### Search for a target mean nearest-neighbour distance among crystals that contain silicon

A crystal with a mean nearest-neighbour distance of 1.89 Å within 0.02 Å is sought among 11 crystals that contain silicon. The calculations, performed one candidate at a time, employ PET-MAD-S 1.6+D3(BJ) in UPET 0.3.1. The table below lists the previously known mean atomic mass of each candidate.

| candidate | mean atomic mass (u) |
|---|---|
| SiSeS (Ima2) | 46.37 |
| SiC (R3m) | 20.05 |
| SiH (P-3m1) | 14.55 |
| CaLi2SiO4 (I-42m) | 18.25 |
| LiGaSiO4 (C2/m) | 24.11 |
| Zr3HfSi4S4 (I4mm) | 57.73 |
| MgAu2SiS4 (Pmn2_1) | 71.82 |
| Si3As4 (P31c) | 54.85 |
| Cs2SiF6 (Fm-3m) | 45.32 |
| Cu2SiS3 (Cmc2_1) | 41.89 |
| Si4GeC5 (P3m1) | 24.50 |

For crystals that contain silicon, prior data suggest that the mean atomic mass and the mean nearest-neighbour distance rise together: a higher mean atomic mass mostly coincides with a larger mean nearest-neighbour distance. This relation is used to guide the search.

1. The initial candidate, Zr3HfSi4S4, returns a mean nearest-neighbour distance of 2.59 Å.
2. This result is too high, so a crystal with a lower mean atomic mass is chosen next: SiH, with a mean atomic mass of 14.55 u. It gives 1.49 Å.
3. A linear estimate places the target at a mean atomic mass of about 30.25 u. Among the candidates still available, Si4GeC5 (24.50 u) lies nearest and returns 1.89 Å.

Its result meets the target of 1.89 Å, so this is the crystal that was looked for.